Finding the pressure that gives GaAlSb2 (P-4m2) a chosen basal-plane lattice thermal conductivity at 300 K

Using PBEsol in VASP, I searched for the pressure at which GaAlSb2 (P-4m2) has a basal-plane lattice thermal conductivity at 300 K of 30 W/(m K), with a tolerance of 1 W/(m K). In practice, runs were possible at the following settings and no others: 0, 2, 4 and 6 GPa.

The search began with a run at 0 GPa, giving 34 W/(m K). The first run used the setting at one end of the available range, and the value it gave was too high. This meant that only the settings on one side of it were left to try, so the next run used 2 GPa, which gave 29 W/(m K). This is within the tolerance, so the search ended here. If the runs are interpolated, a value of exactly 30 W/(m K) would occur at roughly 1.60 GPa.